Finding the pressure that gives HfAlPd2 (Heusler) a chosen mean nearest-neighbour distance

Here the task is to find the pressure that brings the mean nearest-neighbour distance of HfAlPd2 (Heusler) to 2.729 Å, with a tolerance of 0.004 Å. The runs are done with PET-OMAD-S in UPET. The runs I have available cover 0, 4, 8 and 16 GPa and nothing in between.

The first run, at 0 GPa, gives 2.751 Å. The value so far is too high. Since pressure usually brings the atoms closer together, I move to 4 GPa, which gives 2.729 Å. This is close enough to the target of 2.729 Å, and the search ends after two runs.